**Dependence of the lattice parameter c of In2GeS4 (I-4m2) on pressure**

We determine the pressure at which the lattice parameter c of In2GeS4 (I-4m2) reaches 10.1923 Å, within 0.0100 Å, using r2SCAN calculations in VASP 6.6.1. Calculations are available only at 0, 2, 4 and 8 GPa.

The first run, at 0 GPa, gives 10.3362 Å. The value so far is too high. Since pressure usually shortens the lattice parameters, the next run used 2 GPa, which gave 10.2616 Å. The linear estimate from the last two runs places the target near 3.9 GPa. We run at 4 GPa, the closest available setting, and obtain 10.1942 Å. With this, the search for 10.1923 Å is complete after three runs.